Using rev-vdW-DF2 in VASP 6.6.1, I searched for the pressure at which MgGeSn4O6 (P4mm) has a density of 5.97 g/cm³, within 0.04 g/cm³. Keep in mind that calculations could only be done for 0, 1.5, 3, 4.5 and 6 GPa.

At 6 GPa, the first calculation comes out at 6.27 g/cm³. Here the physics helps: pressure raises the density. With the current value too high, the search moves to 4.5 GPa, giving 6.12 g/cm³.

Linearly, the last two runs point to about 3.0 GPa. I used 3 GPa, the nearest setting, and got 5.95 g/cm³. With that, the target is met within tolerance and no further runs are needed.